We want to know at which thickness of a hydrogen-capped film with (11-20) faces the minimum direct gap of Si3Ge (P3m1) comes to 2.171 eV, give or take 0.100 eV. The calculations were done with PBEsol in GPAW 26.7.0. The crystal structures were relaxed beforehand with a different method, PBE. I should say that runs are possible at 3.9, 7.8, 11.7 and 15.6 Å and at nothing in between.

The first run was at 15.6 Å, with a result of 1.271 eV.
Next comes 7.8 Å, with a result of 2.196 eV. The reason for this choice is that the first run, at an end of the available settings, gave a value that was too low, which leaves only one side open.
That meets the target within the tolerance, so there was no need to go further. In all, the search used two runs.